Which of 13 crystals of space group P-4m2 that contain oxygen has a density of 6.002 g/cm³, within 0.300 g/cm³? This is answered by calculating the density of one candidate at a time, with PBE in VASP 6.6.1.

For every candidate, the mean atomic mass is already known. It is given in the following table.

| candidate | mean atomic mass (u) |
|---|---|
| Zr2TiNbO8 | 37.60 |
| HfGe2SnO8 | 47.54 |
| ZrSn3O8 | 47.95 |
| ZrHfSi4Sn2O16 | 36.48 |
| Mg5ZnO6 | 23.57 |
| Y2TaNbO8 | 48.30 |
| Li4Ti2SiGeO10 | 21.34 |
| LuTaO4 | 69.99 |
| Mn3IrO | 74.61 |
| ZrHf2TiO8 | 52.01 |
| TaBiO4 | 75.65 |
| TiSnO4 | 38.43 |
| Ba3SrCa2Mo2O12 | 48.18 |

For crystals of space group P-4m2 that contain oxygen, the mean atomic mass and the density have mostly risen together in earlier results. Those with a higher mean atomic mass tend to have a higher density, and this guides the choice. The search starts with ZrHf2TiO8, whose density turns out to be 7.820 g/cm³. To bring the result down, the search picks a crystal with a lower mean atomic mass: Zr2TiNbO8 (37.60 u). It gives 5.674 g/cm³. A linear estimate from the last two results places the target near a mean atomic mass of 39.80 u. The closest remaining candidate is TiSnO4, at 38.43 u. It gives 5.796 g/cm³. It matches the target of 6.002 g/cm³, so the search ends here.